Among 10 crystals of space group Imm2 that contain tellurium, a crystal with a density of 8.11 g/cm³ is sought, with a tolerance of 0.09 g/cm³. Each candidate is calculated in turn, using rev-vdW-DF2 in VASP 6.6.1. The table below gives the known mean atomic mass for every candidate.

```
candidate  mean atomic mass (u)
Re2Te3Se                  139.0
W3MoTe8                   139.0
Mo2TeSe3                   92.7
WTeSe                     130.1
Nb3WTe8                   123.6
TiMo3Te8                  113.0
WMoTe3S                   115.8
W2Te3Se                   138.2
MoTeSe                    100.8
TaMo3Te8                  124.1
```

Earlier results for crystals of space group Imm2 that contain tellurium show that those with a higher mean atomic mass mostly have a higher density. This guides the choice of candidates. Beginning with WTeSe, the calculated density is 9.27 g/cm³. Since the result is too high, TiMo3Te8 is chosen next for its lower mean atomic mass of 113.0 u. It yields 7.37 g/cm³. A straight line through the last two results puts the target at a mean atomic mass of about 119.7 u. Of the crystals left, Nb3WTe8 comes nearest (123.6 u) and gives 7.80 g/cm³. Since the result is too low, TaMo3Te8 is chosen next for its higher mean atomic mass of 124.1 u. It yields 8.07 g/cm³. The target was 8.11 g/cm³, and this result lies within the tolerance. This crystal is therefore the one that was sought.